Calculations with PBEsol in VASP 6.6.1 were used to find the share of O replaced by S at which the lattice parameter c of La2TeO2 (I4/mmm) is 12.96 Å, within 0.06 Å. Only 0, 25, 50, 75 and 100 % can be run, and nothing in between.

The initial calculation at 100 % gives 14.10 Å. Too high at the extreme setting means the remaining settings are all on one side. The next run uses 50 % and returns 13.61 Å. The change was in the right direction but too small. A run at 0 % gives 12.96 Å. The target was 12.96 Å, and this result is within the tolerance, which ends the search.